For IrRu3 (Imm2), we searched for the biaxial strain in the (100) plane at which the density equals 15.080 g/cm³ to within 0.030 g/cm³, using PBEsol as implemented in VASP. Only the settings -1.6, -0.8, 0, +0.8 and +1.6 % are accessible in these calculations.

The search begins at +1.6 %, with a result of 14.903 g/cm³. Our value is too low. We know that stretching a crystal usually lowers its density, so the next setting to try is 0 %, and it yields 15.241 g/cm³. Fitting a straight line to the last two points gives an estimate of about +0.76 %. The next run is at the nearest available setting, +0.8 %, and gives 15.073 g/cm³. This value is close enough to the target of 15.080 g/cm³, and no further runs are needed.